This entry searches for the strain along [1-100] under uniaxial stress at which NbN (NiAs type) has a volume per atom of 10.28 Å³, within 0.01 Å³. All runs use HISS in the unnamed code. Runs are available only at -1.5, -0.75, 0, +0.75 and +1.5 %.

Starting at 0 % gives 10.37 Å³.

The value is too high, and stretching a crystal usually gives it more volume. So -0.75 % comes next. It gives 10.33 Å³.

A linear estimate from the last two runs puts the target at about -1.69 %. The next run is at -1.5 %, the nearest setting. Result: 10.28 Å³.

That is close enough to 10.28 Å³. Search done after three runs.

The runs above are collected in the following table, oldest first.

```json
[
  {"strain (%)": 0, "volume per atom (Å³)": 10.37},
  {"strain (%)": -0.75, "volume per atom (Å³)": 10.33},
  {"strain (%)": -1.5, "volume per atom (Å³)": 10.28}
]
```